**Search among crystals of space group I-4 for a target basal-plane lattice thermal conductivity at 300 K**

The task is to find which of 10 crystals of space group I-4 has a basal-plane lattice thermal conductivity at 300 K of 39 W/(m K), within 1 W/(m K). The basal-plane lattice thermal conductivity at 300 K is calculated for one candidate at a time, with PBEsol in the unnamed code. The Debye temperature of each candidate is known from earlier calculations. The table lists these values.

```json
[
  {"candidate": "Zn2SiGeSb4", "elastic Debye temperature (K)": 260.29},
  {"candidate": "Hg2GeSnAs4", "elastic Debye temperature (K)": 215.65},
  {"candidate": "Zn2GeSnAs4", "elastic Debye temperature (K)": 293.73},
  {"candidate": "Al4GaAs5", "elastic Debye temperature (K)": 368.92},
  {"candidate": "Tl2CuAgTe4", "elastic Debye temperature (K)": 149.81},
  {"candidate": "Al4GaN5", "elastic Debye temperature (K)": 823.01},
  {"candidate": "ZnAg2GeTe4", "elastic Debye temperature (K)": 182.49},
  {"candidate": "GaCuHg2S4", "elastic Debye temperature (K)": 234.16},
  {"candidate": "GaCuHg2Se4", "elastic Debye temperature (K)": 195.65},
  {"candidate": "GaCuHg2Te4", "elastic Debye temperature (K)": 174.58}
]
```

For crystals of space group I-4, earlier results link Debye temperature and basal-plane lattice thermal conductivity at 300 K. A higher value of one mostly comes with a higher value of the other. The choice of candidates follows this.

The first run is for Tl2CuAgTe4. It gives 3 W/(m K).

The result is too low. So the search turns to a higher Debye temperature. The choice is Al4GaAs5, at 368.92 K. Its result is 39 W/(m K).

The result matches the target of 39 W/(m K) within the tolerance. The search ends with this crystal.